The aim here is to find, among 14 crystals that contain indium, one with a shear modulus of 46.63 GPa to within 2.00 GPa. Each candidate gets its own PBEsol calculation in VASP 6.6.1, one after the other. Here is the mean nearest-neighbour distance of every candidate, as found in earlier calculations.

| candidate | structure | mean nearest-neighbour distance (Å) |
|---|---|---|
| In2PBr | Pmn2_1 | 2.6280 |
| AlGaIn2S6 | R3 | 2.4184 |
| Al3InSb4 | P-4m2 | 2.6923 |
| Li3In2CoO6 | C2/m | 2.0099 |
| Ga2In3AsP4 | Imm2 | 2.4554 |
| In2SbAs | R3m | 2.6857 |
| TaInPt | half-Heusler | 2.6810 |
| AlInB2N4 | R3m | 1.6818 |
| InAuPdSb | P3m1 | 2.7452 |
| Ga5In3Sb8 | I-4m2 | 2.6893 |
| ScInCu2 | Heusler | 2.7372 |
| AlIn2AsN2 | Imm2 | 2.0747 |
| La3In | Cu3Au type | 3.5135 |
| InBPN | P3m1 | 1.8153 |

Earlier results for crystals that contain indium show that those with a larger mean nearest-neighbour distance mostly have a lower shear modulus. We use this to guide the choice.

1. Our first calculation, for AlGaIn2S6, gives 30.45 GPa.
2. Too low. Going to a smaller mean nearest-neighbour distance, we tried Li3In2CoO6 (2.0099 Å) and got 55.68 GPa.
3. Drawing a straight line through the two latest results, the target should sit at a mean nearest-neighbour distance of roughly 2.1564 Å. Among those left, AlIn2AsN2 is nearest at 2.0747 Å. Its result is 47.20 GPa.

That matches the target of 46.63 GPa, so this crystal is our answer and the search is done.